InAs (wurtzite): the share of As replaced by Si required for a given lattice parameter a

Calculations with PET-OMat-S in UPET were used to find the share of As replaced by Si at which InAs (wurtzite) has a lattice parameter a of 4.3678 Å, within 0.0007 Å. The answer has to be looked for among 0, 4.17, 6.25 and 12.5 %, since runs are possible at these settings only.

A first run was made at 6.25 % and gave 4.3664 Å.

Too low a value was obtained, and one run does not show which way to go. A second run at 12.5 % gave 4.3587 Å.

From a straight line through the last two runs, the target is expected at about 5.1 %. The closest available setting is 4.17 %, and it gave 4.3683 Å.

With this result the target of 4.3678 Å is reached within the tolerance, and the search was ended after three runs.